The question was at which biaxial strain in the (001) plane the maximum atomic spin moment of TiNb2VS8 (Cm) reaches 0.883 μB, within 0.020 μB. We answered it with PBEsol calculations in the unnamed plane-wave code. Only the settings 0, +1, +2 and +3 % were available for the runs.

Starting at +1 %, we obtained 0.768 μB. Too low. With only one point the direction was unclear, so we ran a second calculation at 0 %, which gave 0.669 μB. From a linear estimate through the last two runs, the target lay at about +2.2 %. We ran the nearest available setting, +2 %, and got 0.878 μB. It lay within the tolerance, and the search stopped there.